# Selecting from crystals of space group P3m1 that contain sulfur by minimum optical phonon frequency

The question here is which of 14 crystals of space group P3m1 that contain sulfur has a minimum optical phonon frequency of 40.76 cm⁻¹, within 1.00 cm⁻¹. The minimum optical phonon frequency is calculated one candidate at a time with SevenNet-0 in SevenNet 0.13.0.

The following table lists the bulk modulus of each candidate, taken from earlier calculations.

```
candidate,bulk modulus (GPa)
Zn2Hg2SeS3,53.0
Mn3TeS2,55.4
Be7HgTe2S6,63.8
MgCd5Se3S3,47.5
Be3HgS4,67.9
Cd6SeS5,48.6
Mn5HgSe2S4,51.3
MgHg5Se3S3,44.6
Cd7HgTe2S6,44.3
MgZn5Se3S3,59.3
Zn3HgSe2S2,55.5
Cd5HgSe2S4,47.7
Mg7HgTe2S6,45.0
Mg6TeSeS4,45.6
```

In earlier results for crystals of space group P3m1 that contain sulfur, crystals with a higher bulk modulus were mostly found to have a higher minimum optical phonon frequency. This is taken into account when selecting the next candidate. The search begins with Zn3HgSe2S2. Its calculated minimum optical phonon frequency is 30.43 cm⁻¹. The result lies below the target. We therefore move to a higher bulk modulus and calculate MgZn5Se3S3 (59.3 GPa), which yields 33.03 cm⁻¹. Since the value is too low, the next candidate is Be7HgTe2S6, with a higher bulk modulus of 63.8 GPa. Its result is 25.10 cm⁻¹. This does not follow the rule of thumb: Be7HgTe2S6 takes the result away from the target. Other factors besides the bulk modulus play a part, and the search goes on. To bring the value up, we go to a higher bulk modulus. The candidate Be3HgS4, at 67.9 GPa, gives 40.83 cm⁻¹. This is the crystal that was looked for, so the search ends here.